The aim is to find the share of Ta replaced by V at which the lattice parameter b of Ta2O5 (C2/c) reaches 4.7234 Å, to within 0.0100 Å. Calculations with r2SCAN in VASP are used for this. Calculations are restricted to 0, 25, 50, 75 and 100 %, with no values in between.

First run: 4.7678 Å at 50 %. This lies above the target, and one point gives no direction. A second run at 0 % returns 4.8726 Å. From the last two runs, a linear estimate places the target at roughly 71 %. The run at 75 %, the nearest setting, yields 4.7180 Å. That meets the target of 4.7234 Å within the tolerance, and the search stops after three runs.